The task: find the biaxial strain in the (110) plane at which Sc3In2N5 (I4/mmm) has a mean nearest-neighbour distance of 2.217 Å, to within 0.001 Å. Each run is a PBEsol calculation in VASP. Keep in mind that runs can be done at -0.75, 0, +0.75 and +1.5 % and nowhere in between.

We start at 0 % and get 2.232 Å. The value is too high. Since stretching a crystal usually moves its atoms apart, the next setting to try is −0.75 %, which gives 2.217 Å. This meets the target within the tolerance, and the search ends.